# Matching a target ionisation energy within a set of films that contain bismuth

The task is to pick out, from 12 films that contain bismuth, one that has an ionisation energy of 5.6 eV within 0.1 eV. We calculate the ionisation energy for a single candidate at a time with r2SCAN, run in VASP. For these calculations we started from crystal structures that had been relaxed with PBEsol. The band gap of each candidate is already known from earlier calculations, and the table below lists it.

```
candidate,crystal structure,film,band gap (eV)
AgBiPI(11-20),R3m,8.1 Å,0.86
BiSb(11-20),R3m,13.3 Å,0.32
KMg3Tl2Bi3(100),–,"7 Å, Tl at the surface",0.47
KBiS2(11-20),–,"10 Å, K at the surface",1.47
Bi2O3(0001),R-3c,4.6 Å,2.23
Bi2Sb2Te5Se(010),Cm,8.6 Å,0.81
Cd2BiAs(010),–,"8 Å, Bi at the surface",0.51
ZnSnBi2(11-20),R3m,4.6 Å,0.44
Sc2BiBrO4(101),–,"7 Å, O at the surface",3.24
BiSbTe2S(010),Pm,14.7 Å,0.69
Bi2Se2O(100),P4/nmm,8.1 Å,1.01
Rh4BiAs3Te4(001),–,"12 Å, Bi at the surface",0.18
```

For films that contain bismuth, earlier results suggest that a larger band gap usually goes together with a higher ionisation energy. This gives us a useful hint about which candidate to try next.

1. A first calculation for ZnSnBi2(11-20) gives 4.5 eV.
2. This is too low, so we next try a crystal with a larger band gap: Sc2BiBrO4(101), whose band gap is 3.24 eV. It gives 5.6 eV.

So this is the crystal we were looking for, with a result close enough to 5.6 eV. The search took two runs.